**Searching among crystals that contain oxygen for a prescribed band gap**

Among 13 crystals that contain oxygen, the aim is a band gap of 2.12 eV (tolerance 0.20 eV). Candidates are calculated one by one using GLLB-SC in GPAW. The crystal structures were relaxed beforehand with PBE+D3(BJ). The mean atomic mass of each candidate is already known and listed below.

```
candidate  structure  mean atomic mass (u)
MgZnO2          Pmma                 30.42
ZrPbBr2O2       P4mm                 81.70
ZrHfO4          C2/m                 55.62
SrH4O3        Pmc2_1                 17.46
NaHO          P2_1/m                 13.33
Li2TeO3         C2/c                 31.58
VAsO5            P-1                 29.41
YBiTeO2         I4mm                 91.50
ZrHfSi2O8       Amm2                 37.82
RbHO          P2_1/m                 34.16
SiO2          I4/mcm                 20.03
SnO           Pmn2_1                 67.35
HfO2       CdI2 type                 70.16
```

The choice of the next candidate follows a trend seen in earlier results for crystals that contain oxygen: a higher mean atomic mass mostly accompanies a smaller band gap.

First, RbHO is calculated, yielding 7.35 eV.

This is too high, so a crystal with a higher mean atomic mass follows: YBiTeO2, with 91.50 u. It gives 2.00 eV.

After two runs, this crystal is identified as the one sought.